## Searching crystals of four elements for a wanted elastic constant C11

We look for an elastic constant C11 of 350.40 GPa, within 10.00 GPa, among 12 crystals of four elements. The elastic constant C11 is calculated with PBEsol in SIESTA, one candidate at a time. Earlier calculations give the volume per atom of each candidate. Here they are.

| candidate | structure | volume per atom (Å³) |
|---|---|---|
| SnPbSO2 | P4/mmm | 17.3 |
| CaLi4CdSn2 | R-3m | 19.6 |
| Ba2TiPbO6 | Fm-3m | 14.2 |
| NiCu2PbS4 | I-4 | 19.4 |
| AlGa2SbAs2 | P3m1 | 25.3 |
| Sr2H2BrCl | P4mm | 20.0 |
| AlGaPN | P3m1 | 15.2 |
| ZrNbCN | P4/mmm | 11.5 |
| Sr2Y2P2C | P-6m2 | 26.4 |
| TlSbPBr | R3m | 28.0 |
| CaZn2SbAs | P3m1 | 22.7 |
| InCuTeS | R3m | 26.0 |

Among crystals of four elements, a larger volume per atom mostly goes with a lower elastic constant C11, according to earlier results. That helps us pick the next candidate.

We start with InCuTeS. The result is 77.64 GPa.

We are below the target. So we look for a smaller volume per atom. AlGaPN, at 15.2 Å³, gives 196.72 GPa.

That is too low. So next we pick a crystal with a smaller volume per atom: ZrNbCN, at 11.5 Å³. It gives 546.55 GPa.

The linear estimate from the last two results is a volume per atom of about 13.6 Å³. Ba2TiPbO6, at 14.2 Å³, is the nearest one left. Its result is 282.22 GPa.

After four runs, the search stops here without a match. The results so far, read together with the rule that guided the search, put the wanted volume per atom between 11.5 Å³ and 14.2 Å³. None of the untried candidates falls in that range. The closest result was for Ba2TiPbO6, at 282.22 GPa.